Calculations with PBEsol in VASP are used to find the pressure at which NbMoN2 (R-3m) attains a lattice parameter c of 14.60 Å, to within 0.01 Å. Runs can be carried out at 0, 3, 6, 9 and 12 GPa, and at no other setting.

Starting at 0 GPa, the calculation returns 14.72 Å. The value obtained so far is too high. Since pressure usually shortens the lattice parameters, the next run uses 3 GPa, which gives 14.68 Å.

A straight line through the last two runs reaches the target at about 9.0 GPa. The nearest available setting is 9 GPa, which gives 14.60 Å. The result therefore matches the target of 14.60 Å within the tolerance, and no further runs are needed.